## Al3GaIn2N6 (Cm): biaxial strain in the (001) plane needed for a given density

Looking for the biaxial strain in the (001) plane that gives Al3GaIn2N6 (Cm) a density of 5.303 g/cm³ (within 0.010 g/cm³). Using PET-MAD-S 1.6 in UPET. Settings are limited to -1.5, -0.75, 0, +0.75 and +1.5 %. Other values cannot be run.

First run at -1.5 %: 5.397 g/cm³. -0.75 % is next, because stretching a crystal usually lowers its density and the value so far is too high. It gives 5.346 g/cm³. By a straight line through the last two points, the target lies at about -0.12 %. The run at 0 %, the closest setting available, gives 5.298 g/cm³. That is within the tolerance. We stop here.